For HfCo2Si2 (I4/mmm), I determine with PBEsol calculations in VASP the pressure at which the Debye temperature comes to 520.90 K within 1.00 K. Only the settings 0, 2, 4 and 6 GPa could be computed, so the answer has to be chosen from among them.

I begin at 0 GPa, where I find 501.79 K. I began at an extreme of the setting range and obtained a value below the target. That left settings on one side only, and I continued with 2 GPa, which yielded 508.65 K.

A straight line through the last two runs reaches the target at about 5.6 GPa. The nearest available setting is 6 GPa, which gives 521.39 K. The run at 6 GPa gives 521.39 K and thus meets the target. In total, I needed three runs.